# Search over pressure for a set lattice parameter c of K2CuAs (Cmcm)

Target: a lattice parameter c of 5.710 Å for K2CuAs (Cmcm), within 0.020 Å. To get there, the pressure is changed and each run is calculated in UPET with PET-MAD-S 1.6. The available settings are 0, 1.5, 3 and 4.5 GPa, and no others can be run.

The first setting tried is 0 GPa, which gives 5.848 Å. Pressure usually shortens the lattice parameters. With the value too high, that points to 3 GPa as the next setting. Result: 5.575 Å. On a linear estimate the target lies at about 1.5 GPa. The closest setting that can be run is 1.5 GPa: 5.697 Å. This meets the target of 5.710 Å. Search ends.